# SrHfO3 (Cmcm): choosing the strain along [100] under uniaxial stress to reach a target density

The question here is at which strain along [100] under uniaxial stress the density of SrHfO3 (Cmcm) reaches 7.479 g/cm³, within 0.005 g/cm³. We answer it with PBE calculations in VASP 6.6.1. Keep in mind that calculations can be run only at -1, -0.5, 0, +0.5 and +1 %, so the answer has to be one of these settings.

The first run, at 0 %, gives 7.504 g/cm³. The result so far is too high, and stretching a crystal usually lowers its density. On that basis the search continues with +1 %, which returns 7.457 g/cm³. Following a straight line through the last two runs leads to roughly +0.53 %. The closest available setting, +0.5 %, yields 7.481 g/cm³. With this result inside the tolerance, the search is complete. It took three runs in total.